This memo records a search for the thickness of a film with (11-20) faces at which AlP (wurtzite) has a mean nearest-neighbour distance of 2.3515 Å, within 0.0020 Å, using SevenNet-l3i5 in SevenNet. Calculations can be carried out for 3.9, 7.8, 11.7 and 15.5 Å only, and at no other setting.

At 15.5 Å, the first result is 2.3603 Å. The extreme setting used first gave a value above the target, so the search continues on one side only, with 11.7 Å. The result is 2.3529 Å. This satisfies the tolerance, so no further runs are needed. Total: two runs.